We have 10 crystals of space group F-43m. We want one with a mean nearest-neighbour distance of 1.972 Å, give or take 0.040 Å. Each candidate is calculated separately with PET-MAD-S 1.6 in UPET.

The table below lists the mean atomic mass of every candidate. These values are already known.

| candidate | mean atomic mass (u) |
|---|---|
| Sc2AuSn | 101.40 |
| TiSiO4 | 23.32 |
| TiCu4Ru | 67.19 |
| CsRbInCuCl6 | 60.94 |
| Zn4SO7 | 33.80 |
| CsLiCrO4 | 36.55 |
| GaW4Se8 | 110.53 |
| TiNbIr4 | 151.61 |
| BaAlAuH6 | 40.81 |
| AgAu2Pt | 174.22 |

Here is a useful pattern from earlier results. Among crystals of space group F-43m, the mean nearest-neighbour distance is mostly larger when the mean atomic mass is higher. This guides the search.

The search starts at AgAu2Pt. There the mean nearest-neighbour distance is 2.815 Å. The result is above what we want. We turn to Sc2AuSn, which has a lower mean atomic mass of 101.40 u. Its calculation gives 3.007 Å. Here the rule of thumb fails. Sc2AuSn moved us away from the target. The mean atomic mass does not explain everything. We continue. Being too high, the value points to a lower mean atomic mass. Accordingly, TiSiO4 (23.32 u) is calculated next, giving 1.647 Å. A linear estimate from the last two results places the target near a mean atomic mass of 41.98 u. The closest remaining candidate is BaAlAuH6, at 40.81 u, giving 1.949 Å. So this crystal matches the target of 1.972 Å. We can stop the search now.